### Which of the crystals that contain tin has the wanted elastic constant C11

Which of 10 crystals that contain tin has an elastic constant C11 of 242.05 GPa, within 8.00 GPa? We calculate the elastic constant C11 for one candidate at a time with MACE-MPA-0 in MACE. We already know the mean nearest-neighbour distances from earlier calculations. They are:

```json
[
  {"candidate": "NaTiSnBiO6", "structure": "R3", "mean nearest-neighbour distance (Å)": 2.0770},
  {"candidate": "BaSnTeO2", "structure": "P4/mmm", "mean nearest-neighbour distance (Å)": 2.5789},
  {"candidate": "SnPb4Te3S2", "structure": "R-3m", "mean nearest-neighbour distance (Å)": 3.1334},
  {"candidate": "LaCeCu2Sn2", "structure": "P-3m1", "mean nearest-neighbour distance (Å)": 2.8707},
  {"candidate": "Na2SnBiAsS6", "structure": "P3", "mean nearest-neighbour distance (Å)": 2.5491},
  {"candidate": "Sn8Sb4BrCl3", "structure": "R-3m", "mean nearest-neighbour distance (Å)": 3.0982},
  {"candidate": "Zn4SiSnO8", "structure": "I-4", "mean nearest-neighbour distance (Å)": 1.8587},
  {"candidate": "MgCo6Sn6", "structure": "P6/mmm", "mean nearest-neighbour distance (Å)": 2.6585},
  {"candidate": "SrTi2SnO6", "structure": "Fm-3m", "mean nearest-neighbour distance (Å)": 2.1360},
  {"candidate": "Si5Sn3", "structure": "R3m", "mean nearest-neighbour distance (Å)": 2.4599}
]
```

Earlier results on crystals that contain tin show mean nearest-neighbour distance and elastic constant C11 moving in opposite directions in most cases. So a larger mean nearest-neighbour distance points to a lower elastic constant C11. The first calculation, for SnPb4Te3S2, gives an elastic constant C11 of 70.05 GPa. The value is too low. Next comes SrTi2SnO6, whose mean nearest-neighbour distance is smaller, at 2.1360 Å. It gives 311.08 GPa. Assuming a straight line through the last two results, the target lies at a mean nearest-neighbour distance of about 2.4217 Å. We pick Si5Sn3, whose mean nearest-neighbour distance of 2.4599 Å is closest, and get 106.79 GPa. After three runs, no crystal reached the target of 242.05 GPa. The results and the search rule point to a mean nearest-neighbour distance between 2.1360 Å and 2.4599 Å. None of the untried candidates falls there. The closest was SrTi2SnO6, with 311.08 GPa.